Here, 9 crystals of space group Imm2 are candidates, and the task is to find one whose volume per atom is 31.8 Å³, within 0.7 Å³. Volume per atom is calculated for each in turn with PBEsol in VASP 6.6.1. The table lists the mean atomic mass of each candidate, which is already known.

| candidate | mean atomic mass (u) |
|---|---|
| Ga3AsN2 | 52.0 |
| Mg5TeSeS3 | 42.4 |
| Ga3As2P | 65.0 |
| Lu3NiPt2Bi3 | 177.9 |
| YCr5Fe7 | 56.9 |
| TiNb2CN2 | 45.6 |
| Ba2Si3 | 71.8 |
| Li2SnTe3 | 85.9 |
| Zr2NbCN2 | 52.6 |

In earlier results for crystals of space group Imm2, crystals with a higher mean atomic mass mostly show a larger volume per atom, and the candidates are chosen accordingly.

The first candidate is Ba2Si3, with a volume per atom of 29.6 Å³. Li2SnTe3 follows, as its mean atomic mass of 85.9 u is higher and the last result was too low. The result is 31.6 Å³. With the target of 31.8 Å³ met within the tolerance, this crystal is the one that was looked for.